The question is which of 10 crystals of two elements has a maximum zone-centre phonon frequency without LO shift of 348.16 cm⁻¹, within 40.00 cm⁻¹. The maximum zone-centre phonon frequency without LO shift is calculated for one candidate at a time with PBEsol in CP2K 2026.2. Earlier calculations give the volume per atom of each candidate. The table lists these values.

```
candidate,volume per atom (Å³)
LaB2 (I4/mmm),18.475
TaMo (Cmmm),16.365
TaB2 (P6/mmm),9.013
NbMo2 (CdI2 type),16.158
Ge3Pb (Cm),28.087
VSi (rock salt),14.239
Hf2Ag (I4/mmm),20.013
InSb (P4/mmm),28.957
SrSi (Cmcm),26.853
WO3 (P4/nmm),13.728
```

Earlier results for crystals of two elements show a trend. Those with a larger volume per atom mostly have a lower maximum zone-centre phonon frequency without LO shift. This guides the choice of candidate. First, WO3 is calculated. It gives 1041.93 cm⁻¹. The value is too high. The search moves to a larger volume per atom. For SrSi, with 26.853 Å³, the result is 353.23 cm⁻¹. This result meets the target of 348.16 cm⁻¹. The search ends with this crystal.